# VWAs2Cl2 (P-6m2): adjusting pressure to obtain a required volume per atom

For VWAs2Cl2 (P-6m2), the question is which pressure yields a volume per atom of 17.3 Å³, within 0.1 Å³. The answer is sought through PBE+D3(BJ) calculations performed with GPAW. Results can be obtained at 0, 2, 4 and 6 GPa. Intermediate or additional settings are not available.

The first run, at 2 GPa, gives 16.8 Å³. At this stage the result is too low. It is known that pressure lowers the volume per atom. The search therefore moves to 0 GPa, where the value is 17.3 Å³. This lies within the tolerance, and the search ends here.